Using Stillinger-Weber in LAMMPS 22 Jul 2025, we search for the biaxial strain in the (010) plane at which the density of Zn3Te2S (Cm) equals 5.13 g/cm³ to within 0.02 g/cm³. The calculations, however, can be carried out only at -3, -1.5, 0, +1.5 and +3 %, so any answer has to come from among these settings.

Our first run is made at 0 % and returns 5.26 g/cm³.

We know that stretching a crystal usually lowers its density. With the current value too high, this points us toward +1.5 %, and the run there gives 5.17 g/cm³.

Since the last step helped but did not reach the target, we go further, to +3 %, where the calculation gives 5.07 g/cm³.

The search ends without a setting that hits the target. The results for the neighbouring settings +1.5 % and +3 % bracket 5.13 g/cm³, but neither lies within the tolerance. Interpolating linearly between them, the target would be reached at about +2.1 %, while the closest actual result is that of +1.5 %, 5.17 g/cm³.